### Selecting a crystal by effective electron mass among crystals of four elements

Which of 11 crystals of four elements has an effective electron mass of 0.764 mₑ, within 0.040 mₑ? The effective electron mass is calculated with PBEsol in VASP, one candidate at a time.

Values of the band gap from earlier calculations are collected below for all candidates.

| candidate | band gap (eV) |
|---|---|
| Zn2CdSe2S (I-4m2) | 1.022 |
| BaTi2PbO6 (Pmc2_1) | 2.109 |
| CsAgPb2I6 (P4/mmm) | 0.552 |
| Al4Sb2AsP (I-42m) | 0.584 |
| ScAlCu2O4 (C2/m) | 2.014 |
| Mg2TiGeO6 (P4/mmm) | 1.761 |
| Nb2GaInO8 (P2) | 3.158 |
| TiSiGeO6 (P2) | 4.245 |
| Cs2LiGaCl6 (R-3m) | 3.133 |
| YSc2AlN4 (I-4m2) | 0.302 |
| SrZnSi2O6 (C2/c) | 4.042 |

Earlier results for crystals of four elements show that those with a larger band gap mostly have a larger effective electron mass, and this guides the choice. First, CsAgPb2I6 is calculated, giving 0.350 mₑ. Too low. Next comes Zn2CdSe2S, whose band gap is larger at 1.022 eV, and it gives 0.097 mₑ. Zn2CdSe2S moved the result away from the target. Band gap is evidently not the only factor, and the search continues. Since the result is too low, BaTi2PbO6 is chosen for its larger band gap (2.109 eV). It gives 0.755 mₑ. This is within the tolerance of the target, so this crystal is the one sought.